# Which value of the pressure gives NiSi2 (fluorite) the required density

The task: find the pressure at which NiSi2 (fluorite) has a density of 5.00 g/cm³, give or take 0.02 g/cm³. Each trial is a CHGNet 0.3.0 calculation run in the chgnet package. Only the settings 0, 5, 10, 15 and 20 GPa are open to us, so we work with these.

The first run, at 0 GPa, gives 4.86 g/cm³. So far the result is too low. Here it helps that pressure raises the density. Following that, we move to 5 GPa, which gives 5.01 g/cm³. This is within the tolerance, so the search ends here.